The goal was to find, among 11 films with (100) faces, a crystal with a net spin moment per atom of 1.149 μB, give or take 0.040 μB. Candidates were calculated one by one with PBEsol in the unnamed plane-wave code.

For each candidate, the density of states near the Fermi level was known from previous calculations. These values are collected in the following table.

```json
[
  {"candidate": "Fe4Ni(100)", "crystal structure": "C2/m", "film": "17.2 Å", "DOS within 0.2 eV of the Fermi level (states/eV per atom)": 1.1},
  {"candidate": "TiAl2Cu3(100)", "crystal structure": "–", "film": "11 Å, Ti at the surface", "DOS within 0.2 eV of the Fermi level (states/eV per atom)": 0.5},
  {"candidate": "ThCo2Sn2(100)", "crystal structure": "P4/nmm", "film": "4.4 Å", "DOS within 0.2 eV of the Fermi level (states/eV per atom)": 0.9},
  {"candidate": "Sr2Fe2Se2OF2(100)", "crystal structure": "I4/mmm", "film": "8.0 Å", "DOS within 0.2 eV of the Fermi level (states/eV per atom)": 0.5},
  {"candidate": "CoRh(100)", "crystal structure": "C2/m", "film": "12.5 Å", "DOS within 0.2 eV of the Fermi level (states/eV per atom)": 1.4},
  {"candidate": "ThFe2SiC(100)", "crystal structure": "Cmcm", "film": "5.8 Å", "DOS within 0.2 eV of the Fermi level (states/eV per atom)": 1.0},
  {"candidate": "LaYMn2As2(100)", "crystal structure": "–", "film": "8 Å, Y at the surface", "DOS within 0.2 eV of the Fermi level (states/eV per atom)": 0.9},
  {"candidate": "NbVO4(100)", "crystal structure": "Imm2", "film": "5.9 Å", "DOS within 0.2 eV of the Fermi level (states/eV per atom)": 0.4},
  {"candidate": "Nd2CuO4(100)", "crystal structure": "I4/mmm", "film": "5.8 Å", "DOS within 0.2 eV of the Fermi level (states/eV per atom)": 1.3},
  {"candidate": "Ba2CoAg2Se2O2(100)", "crystal structure": "I4/mmm", "film": "4.0 Å", "DOS within 0.2 eV of the Fermi level (states/eV per atom)": 0.4},
  {"candidate": "ScVSn2(100)", "crystal structure": "Pmn2_1", "film": "4.2 Å", "DOS within 0.2 eV of the Fermi level (states/eV per atom)": 1.0}
]
```

Earlier results for films with (100) faces showed that those with a higher density of states near the Fermi level mostly had a larger net spin moment per atom, and this guided the choice.

1. The first candidate was ThCo2Sn2(100), with a net spin moment per atom of 0.034 μB.
2. The value was too low, pointing to a higher density of states near the Fermi level. The next candidate, CoRh(100) with 1.4 states/eV per atom, gave 1.151 μB.

That was close enough to 1.149 μB, so this crystal was the one the search had been looking for. It took two runs.